# Finding the pressure that gives SrF2 (fluorite) a chosen linear thermal expansion coefficient at 300 K

Calculations with PBEsol in Quantum ESPRESSO are used to find at which pressure the linear thermal expansion coefficient at 300 K of SrF2 (fluorite) equals 15 ×10⁻⁶/K, within 1 ×10⁻⁶/K. Calculations are available only at 0, 3, 6 and 12 GPa.

A first run at 0 GPa yields 18 ×10⁻⁶/K. At the first setting, which lies at the edge of the range, the value was too high. The search continues on the only side left, with 6 GPa, and the result is 12 ×10⁻⁶/K.

The last two runs, joined by a straight line, point to about 3.0 GPa. The nearest setting on offer is 3 GPa. It gives 15 ×10⁻⁶/K. The target is reached within the tolerance, and the search finishes here.